We search 12 point defects in crystals that contain oxygen for a change in volume per atom of 4.8 %, allowing 0.2 % either way. One candidate at a time, the change in volume per atom is calculated with r2SCAN in the unnamed plane-wave code.

Earlier calculations provide the distance to the site's neighbours of every candidate, as listed here.

| candidate | crystal structure | defect | mean distance to neighbours (Å) |
|---|---|---|---|
| Ti3O | P-31c | Cl-doped, cell of 48 atoms | 2.30 |
| Zn2BiSbO6 | R-3 | Se-doped, cell of 30 atoms | 2.59 |
| Sr2TaAlO6 | Fm-3m | Ga-doped, cell of 40 atoms | 1.95 |
| Ga2O3 | C2/m | 8.33% Ni | 1.97 |
| AlGaO3 | R32 | Ce-doped, cell of 40 atoms | 2.33 |
| LuVO4 | I4_1/a | 6.25% Se | 2.25 |
| CoPtO2 | R-3m | 14.3% Ni | 1.96 |
| Ba2LaRuO6 | R-3 | Se-doped, cell of 30 atoms | 2.47 |
| BaNb4O6 | P4/mmm | Sb-doped, cell of 33 atoms | 2.21 |
| Al2O3 | R-3c | Er-doped, cell of 40 atoms | 2.18 |
| Sr2RuO4 | I4/mmm | Bi-doped, cell of 35 atoms | 2.10 |
| TaInO4 | P2/c | 12.5% P | 2.53 |

When choosing among point defects in crystals that contain oxygen, it helps that a larger distance to the site's neighbours has mostly gone with a larger change in volume per atom in earlier results for such crystals. We let this guide the search.

The search opens with Se-doped Zn2BiSbO6, whose calculated change in volume per atom is 6.5 %.

Too high. The next candidate should have a smaller distance to the site's neighbours, so we pick Se-doped Ba2LaRuO6, with 2.47 Å, and get 5.5 %.

Joining the last two results with a straight line points to a distance to the site's neighbours of about 2.39 Å. Among the remaining crystals, Ce-doped AlGaO3 is closest with 2.33 Å. It yields 4.8 %.

That makes this crystal the one we wanted, and the search is done.